Among 10 crystals that contain mercury, the aim is one with a density of 11.1 g/cm³, give or take 0.2 g/cm³. The density is calculated with PBE in the unnamed code for one candidate after another.

The mean atomic mass of every candidate is already known and is listed below.

| candidate | structure | mean atomic mass (u) |
|---|---|---|
| YHg | CsCl type | 144.7 |
| Hg2S | F-43m | 144.4 |
| HgH3 | Fm-3m | 50.9 |
| HgH | P6/mmm | 100.8 |
| LiHg2 | cubic Laves | 136.0 |
| BeHg | R-3m | 104.8 |
| Cd2HgS3 | C2 | 86.9 |
| NaCa3Hg | Pm-3m | 68.8 |
| HgW | rock salt | 192.2 |
| Cd5HgSe6 | P3m1 | 103.0 |

A useful pattern holds for crystals that contain mercury in earlier results: a higher mean atomic mass mostly comes with a higher density. First up is Hg2S, with a result of 6.0 g/cm³. Since the value is below the target, HgW follows, its mean atomic mass of 192.2 u being higher. It returns 15.4 g/cm³. Too high, then. Next is YHg, whose mean atomic mass of 144.7 u is lower, and it yields 9.3 g/cm³. After three runs, the search ends without a match. Judging by the results so far and the rule that steered the search, the crystal being sought should have a mean atomic mass between 144.7 u and 192.2 u, yet none of the untried candidates falls in that range. The nearest result came from YHg, at 9.3 g/cm³.